## Searching among crystals that contain beryllium for a given band gap

Among 11 crystals that contain beryllium, we look for one whose band gap comes to 4.29 eV, allowing 0.10 eV. The band gap is obtained with PBEsol in VASP, candidate by candidate. Before these calculations, all structures were relaxed with PBE.

For every candidate the mean atomic mass is known in advance. The values are given below.

| candidate | structure | mean atomic mass (u) |
|---|---|---|
| BeAl2O4 | P2_1/m | 18.1 |
| BeCdTeSe | P3m1 | 82.0 |
| BeGa2O4 | P2_1/m | 30.4 |
| BeAlGaO4 | P2_1/m | 24.2 |
| Be2AlGa3O8 | Pm | 27.3 |
| ZnBe3Te2S2 | R3m | 51.5 |
| Be4CdCu | F-43m | 35.3 |
| ZnBe3TeSe2S | Cm | 51.3 |
| LiBe2GePb | P4/nmm | 61.0 |
| Ti8Mn4BeOs3 | Pm-3m | 73.9 |
| MgBe4Cu | F-43m | 20.6 |

Among crystals that contain beryllium, a higher mean atomic mass has mostly gone together with a smaller band gap in earlier results, and the search makes use of this. For Ti8Mn4BeOs3, the first candidate, the calculation gives 0.00 eV. Being too low, the value points to a lower mean atomic mass. Accordingly, MgBe4Cu (20.6 u) is calculated next, giving 0.00 eV. Since the value falls short of the target, the search moves to BeAl2O4, whose mean atomic mass of 18.1 u is lower. Its result is 4.22 eV. That matches the target of 4.29 eV within the tolerance, so this is the crystal that was looked for.